Calculations with HSE06 in the unnamed plane-wave code are made for one candidate at a time, to find which of 12 crystals that contain scandium has a band gap of 3.52 eV within 0.20 eV. Earlier calculations give the following values of the mean nearest-neighbour distance for the candidates.

| candidate | structure | mean nearest-neighbour distance (Å) |
|---|---|---|
| ScSi2 | Cmcm | 2.5729 |
| Sc2Zn4FeGe2 | I4/mmm | 2.6332 |
| ScGa3N4 | P-43m | 1.9783 |
| ScHfAl | P4/nmm | 2.9488 |
| ScAl3N4 | P-43m | 1.9314 |
| Sc2GaN3 | C2/c | 2.1718 |
| Mg2Sc6N | Fm-3m | 2.4332 |
| ScSbO3 | R3m | 2.0013 |
| ScInSe2 | R3m | 2.8519 |
| ScAlCu2SeS3 | P1 | 2.3198 |
| Sc3CoCu2 | P-3m1 | 2.7081 |
| Sc3InN4 | P-43m | 2.1091 |

It is known from earlier results for crystals that contain scandium that the band gap is mostly smaller when the mean nearest-neighbour distance is larger. The search is directed accordingly.

As the first candidate, Sc3CoCu2 is calculated, and its band gap comes out as 0.00 eV.

As the value is too low, Sc3InN4 is calculated next, its mean nearest-neighbour distance being smaller at 2.1091 Å. The result is 3.46 eV.

The target value of 3.52 eV is reached with this crystal, after two runs in total.